Adjusting biaxial strain in the (10-10) plane to set the volume per atom of Sn4SeS7 (R3m)

Target: volume per atom of Sn4SeS7 (R3m) equal to 23.749 Å³, tolerance 0.040 Å³. Variable: biaxial strain in the (10-10) plane. Method: PET-MAD-S 1.6. Program: UPET. Runs are available only at the following settings: -2.4, -1.6, -0.8 and 0 %.

The initial calculation at 0 % yields 24.010 Å³. The current result is too high. It is known that stretching a crystal usually gives it more volume. Accordingly, -0.8 % is chosen next. Result: 23.747 Å³. At -0.8 %, with 23.747 Å³, the condition is fulfilled, and the search ends after two runs. Interpolation between the runs gives exactly 23.749 Å³ at about -0.794 %.